This search concerns Ta2Mo4CN5 (P3m1): which biaxial strain in the (0001) plane gives a strain normal to the plane of -0.8 %, within 0.2 %? Each run is a MACE-MPA-0 calculation in MACE 0.3.16. Only the settings -2, -1, +1 and +2 % are available, so the search is limited to these values.

Run one is at +2 %. It gives -1.5 %. The current value is too low. From physics, a crystal that is stretched in a plane usually gets thinner across it. That points us to +1 %, and the run gives -0.7 %. The value lies within the tolerance of the target, so no further runs are needed. Interpolated between the results, the setting for exactly -0.8 % is about +1.12 %.